For In2SeS (Pmn2_1), we search for the biaxial strain in the (001) plane that brings the effective hole mass to 0.624 mₑ, allowing a deviation of 0.009 mₑ. All runs use PBE+D3 in SIESTA. The structures were not relaxed with the same method: that step was done earlier with r2SCAN. Only the following settings are available for runs: -1.6, -0.8, 0, +0.8 and +1.6 %.

Starting at -0.8 %, we find 0.490 mₑ. The value is below the target. With only one run we do not yet know the direction, so we try +0.8 % and obtain 0.590 mₑ. A straight line through the last two runs reaches the target at about +1.34 %. The nearest available setting is +1.6 %, which gives 0.619 mₑ. This result is close enough to the target of 0.624 mₑ, and we stop here after three runs.